The search covers 14 crystals of space group P6/mmm that contain zinc, with a formation energy of -0.2604 eV/atom, within 0.0200 eV/atom, as the aim. One candidate at a time is calculated with MACE-MPA-0 in MACE 0.3.16. Earlier calculations give the mean nearest-neighbour distance of each candidate, as listed in the table below.

| candidate | mean nearest-neighbour distance (Å) |
|---|---|
| CaZn5 | 2.7079 |
| Cs2Zn3N2O | 2.4449 |
| YZn5 | 2.6731 |
| Cs2Zn3SeN2 | 2.4590 |
| ErZn5 | 2.6551 |
| CaZn10Cd | 2.6994 |
| ScZn5 | 2.6336 |
| Cs2Zn3TeN2 | 2.4661 |
| CeZn5 | 2.7094 |
| CaZn2 | 2.8025 |
| LaZn3Si2 | 2.6873 |
| ThZn2 | 2.8223 |
| Zn3Tl2TeN2 | 2.3295 |
| LiZn3B | 2.3163 |

Since earlier results for crystals of space group P6/mmm that contain zinc mostly pair a larger mean nearest-neighbour distance with a lower formation energy, the search is steered accordingly.

The search starts with ThZn2, which gives -0.2829 eV/atom.

The result is too low, which points to a smaller mean nearest-neighbour distance. The next candidate is therefore CaZn2, with a mean nearest-neighbour distance of 2.8025 Å, and it gives -0.2903 eV/atom.

For CaZn2, the result departs from the target despite the rule of thumb. The mean nearest-neighbour distance is evidently not the only factor, and the search proceeds. Since the result is too low, CeZn5 is taken next, with its smaller mean nearest-neighbour distance of 2.7094 Å. It gives -0.2481 eV/atom.

This crystal is therefore the one sought, found after three runs.